Finding the share of Cd replaced by Ba at which CdO (rock salt) reaches a target volume per atom

Using UPET with PET-OMAD-S, runs at several settings were made to find the share of Cd replaced by Ba at which the volume per atom of CdO (rock salt) is 15.108 Å³, within 0.400 Å³. Only the settings 0, 25, 50, 75 and 100 % were available for the runs.

I started with a run at 0 %, which gives 12.958 Å³. A value below the target was obtained in the first run, which used a setting at one end of the range. The search is therefore continued on the one remaining side, with 50 %. The result is 17.241 Å³. From a linear estimate based on the last two runs, the target should be reached at about 25 %. Running at the nearest available setting, 25 %, gives 15.101 Å³. That is within the tolerance, so this run concluded the search.